This search determines the strain along [1-100] under uniaxial stress that gives Sr2H3I (P-3m1) a uniaxial stress of 0.5 GPa within 0.1 GPa. Each run is a PBE calculation in VASP 6.6.1. No runs can be made at settings other than -2, -1, +1 and +2 %.

A first run at +2 % yields 0.9 GPa.

The last result is too high. Given that more stretching needs more tensile stress, the search moves to -1 %. This setting yields -0.5 GPa.

Fitting a straight line to the last two results puts the target near +1.1 %. The run is made at +1 %, the nearest available setting, giving 0.5 GPa.

The value falls inside the tolerance, which ends the search.